To find a crystal with a maximum zone-centre phonon frequency without LO shift of 819 cm⁻¹, within 20 cm⁻¹, among 11 crystals of space group P4/mmm, the candidates are calculated successively with PBEsol in VASP.

The table below gives the mean atomic mass of every candidate, which is known in advance.

```
candidate  mean atomic mass (u)
ScAlIn2O6                 39.76
NbIr                     142.56
Ti2MnCo                   52.40
BaTi2PbO6                 53.63
HfNbSn2O6                 60.48
Ta2Al5Rh                  74.97
HfTiC2                    62.59
Rb4HCl3                   56.15
Ca2TiSnO6                 34.27
CaYSbS                    70.70
TaW2Mo3                  139.41
```

In earlier results for crystals of space group P4/mmm, the mean atomic mass and the maximum zone-centre phonon frequency without LO shift mostly move in opposite directions, those with a higher mean atomic mass having a lower maximum zone-centre phonon frequency without LO shift. This serves as a guide to the choice.

1. For Ta2Al5Rh, the first candidate, the calculation yields 344 cm⁻¹.
2. To raise the result, the search moves to a lower mean atomic mass, selecting Ca2TiSnO6 (34.27 u). The value obtained is 845 cm⁻¹.
3. A linear estimate from the last two results suggests a mean atomic mass of roughly 36.38 u. Among the candidates left, ScAlIn2O6 (39.76 u) is nearest, and its calculation yields 828 cm⁻¹.

The result matches the target of 819 cm⁻¹, so this crystal is the one sought.